The aim is to find the biaxial strain in its plane at which PtSe2 (single layer) has an ionisation energy of 5.66 eV, within 0.01 eV. The ionisation energy is calculated with PBE in VASP 6.6.1. Only the settings 0, +1.2, +2.4 and +4.8 % are accessible to the calculations.

Run 1 is made at 0 %. Result: 5.73 eV. The first run used the outermost setting and gave a value that is too high. Only settings on one side remain, so the next run uses +2.4 %. It gives 5.66 eV. The value is within the tolerance. The search ends.